**Screening crystals of space group Pm-3m that contain chlorine for a target mean nearest-neighbour distance**

The 9 crystals of space group Pm-3m that contain chlorine are searched for a mean nearest-neighbour distance of 2.679 Å, within 0.030 Å, by calculating one candidate at a time with PET-OMAD-S in UPET.

Each candidate's mean atomic mass is known beforehand and listed below.

```
candidate	mean atomic mass (u)
K4Br3Cl	53.94
Li3ClO	14.45
Cs4Cl3F	82.12
Li4I3Cl	55.49
K4ICl3	48.71
Na4Br3Cl	45.89
Li4Br3Cl	37.87
Li4ICl3	32.63
Rb4Br3Cl	77.13
```

Earlier results for crystals of space group Pm-3m that contain chlorine show that a higher mean atomic mass mostly goes with a larger mean nearest-neighbour distance. This guides the choice among the candidates.

1. First candidate: Rb4Br3Cl, giving 3.389 Å.
2. Too high. Next is Na4Br3Cl, whose mean atomic mass is lower at 45.89 u, giving 2.931 Å.
3. A linear estimate from the last two results places the target near a mean atomic mass of 28.70 u. The closest remaining candidate is Li4ICl3, at 32.63 u, giving 2.673 Å.

With the result inside the tolerance of the target, this crystal is the one sought. The search took three runs.